Which biaxial strain in the (0001) plane puts the in-plane stress of LiNbO2 (P6_3/mmc) at 6.0 GPa, within 0.8 GPa? Calculations with PBEsol in VASP settle it. Runs are only available at -1.5, -0.75, +0.75 and +1.5 %.

Starting at +0.75 %: 4.0 GPa. More stretching needs more tensile stress. With the current value too low, that points to +1.5 %, and the run there gives 7.8 GPa. No setting reaches 6.0 GPa within the tolerance. +0.75 % and +1.5 % are neighbours and bracket it, but both miss. The closest is +1.5 % with 7.8 GPa, and a straight line between the two results crosses 6.0 GPa at about +1.14 %.